The question here is which of 8 crystals of the CdI2 type has a basal-plane Drude plasma energy of 3.9 eV, within 0.1 eV. We calculate the basal-plane Drude plasma energy for one candidate at a time with PBE+D3(BJ) in GPAW 26.7.0. From previous calculations, we already know the Fermi velocity of every candidate. They are listed below.

\begin{tabular}{lr}
\hline
candidate & mean Fermi velocity (×10⁵ m/s) \\
\hline
PtTe2 & 6.0 \\
TaSe2 & 5.7 \\
TiSe2 & 4.2 \\
IrTe2 & 6.1 \\
NbS2 & 4.8 \\
HfTe2 & 5.2 \\
PdTe2 & 6.8 \\
ZrTe2 & 5.3 \\
\hline
\end{tabular}

Among crystals of the CdI2 type, a higher Fermi velocity has mostly gone together with a higher basal-plane Drude plasma energy in earlier results, which helps guide the choice here.

First up is ZrTe2, with a basal-plane Drude plasma energy of 3.6 eV.

That is too low. The next candidate, PtTe2, has a higher Fermi velocity (6.0 ×10⁵ m/s) and gives 5.2 eV.

Too high, so the next candidate should have a lower Fermi velocity. We take TaSe2 (5.7 ×10⁵ m/s) and get 5.2 eV.

We stopped here without a match. Going by the results so far and the rule we searched with, the crystal we want should have a Fermi velocity between 5.3 ×10⁵ m/s and 5.7 ×10⁵ m/s, but none of the untried candidates falls in that range. The closest we got was ZrTe2, at 3.6 eV.